Which of 16 films with (10-10) faces has a surface energy of 2.8 J/m², to within 0.1 J/m²? Calculations with PBEsol in VASP, one candidate at a time, answer this. We already have the mean nearest-neighbour distances of all the candidates from earlier work:

```
candidate          crystal structure    film  mean nearest-neighbour distance (Å)
Mg6Te5Se(10-10)                P-3m1   3.6 Å                               2.6554
MgSiN2(10-10)                   R-3m   4.1 Å                               1.8234
ZnS(10-10)                  wurtzite   6.6 Å                               2.2432
PtTe2(10-10)               CdI2 type  14.0 Å                               2.6526
Ta2NbC3(10-10)                 P-3m1   5.4 Å                               2.0395
MgPb3S4(10-10)                  R-3m   5.8 Å                               2.5857
MgTe(10-10)                 wurtzite   4.0 Å                               2.7205
Cs2ScCoBr6(10-10)              P-3m1  13.1 Å                               2.8056
MgAl(10-10)                     R-3m   3.5 Å                               2.8129
ZrRuP(10-10)                   P-62m   5.6 Å                               2.4954
AlN(10-10)                  P6_3/mmc  17.2 Å                               1.8956
Re2N(10-10)                 P6_3/mmc   4.9 Å                               2.0819
Si2C(10-10)                    P-3m1   5.5 Å                               1.8491
NiPdSi(10-10)                  P-62m  21.1 Å                               2.3409
Ta2NbN3(10-10)                 P-62m   9.0 Å                               2.0307
AlInO3(10-10)               P6_3/mmc  11.3 Å                               1.9132
```

In earlier work on films with (10-10) faces, the surface energy has generally been lower where the mean nearest-neighbour distance is larger, so we pick candidates with that in mind.

1. For Mg6Te5Se(10-10), the first candidate, the calculated surface energy is 0.5 J/m².
2. Since the value is too low, a crystal with a smaller mean nearest-neighbour distance comes next. That is AlInO3(10-10), at 1.9132 Å, and it yields 1.1 J/m².
3. This is below the target, so we move to a crystal with a smaller mean nearest-neighbour distance, namely MgSiN2(10-10) (1.8234 Å), which gives 2.8 J/m².

This is the crystal in question, found after three runs.